### Finding the strain along [111] under uniaxial stress that gives Sc3SnB (Pm-3m) a chosen density

The density of Sc3SnB (Pm-3m) is to reach 4.375 g/cm³ within 0.005 g/cm³. The strain along [111] under uniaxial stress needed is found by calculations with PET-OMat-S in UPET. Calculations can be run at -2, -1, 0, +1 and +2 % and at no other settings.

At 0 % the value is 4.349 g/cm³. It is known that stretching a crystal usually lowers its density. With the value too low, this favours −2 %, which gives 4.399 g/cm³. By a straight line through the last two runs, the target lies at about −1.0 %. Run at −1 %, the nearest available: 4.374 g/cm³. That matches 4.375 g/cm³ within tolerance, and the search stops here, after three runs.

Runs in chronological order:

```json
[
  {"strain (%)": 0, "density (g/cm³)": 4.349},
  {"strain (%)": -2, "density (g/cm³)": 4.399},
  {"strain (%)": -1, "density (g/cm³)": 4.374}
]
```